The study searches 10 crystals of space group P31m for one with a longitudinal speed of sound of 6.7 km/s, within 0.1 km/s. We compute the longitudinal speed of sound for one candidate after another, using r2SCAN in the unnamed code.

The following table collects the volume per atom of the candidates, taken from earlier calculations.

```
candidate    volume per atom (Å³)
AlGa2In3P6                  22.99
Si2SnC                      17.41
AlGa2In3N6                  13.27
Al6AsN5                     11.90
Sc6AsN5                     15.82
AlGa2In3As6                 25.59
Al3Ga2InN6                  11.51
MgCd5SeS5                   25.48
Si2GeSn                     24.08
In5BN6                      13.45
```

The choice follows a trend in earlier results for crystals of space group P31m: a larger volume per atom usually comes with a lower longitudinal speed of sound. The first candidate is MgCd5SeS5, and its longitudinal speed of sound comes out as 4.3 km/s. Too low. The next candidate, Si2SnC, has a smaller volume per atom (17.41 Å³) and yields 6.9 km/s. Since the value lies above the target, we choose a larger volume per atom and calculate AlGa2In3P6 (22.99 Å³), which gives 5.6 km/s. After three runs, the search ends without a match. The results so far and the search rule place the volume per atom of the wanted crystal between 17.41 Å³ and 22.99 Å³, yet none of the untried candidates falls in that range. The closest result belongs to Si2SnC, at 6.9 km/s.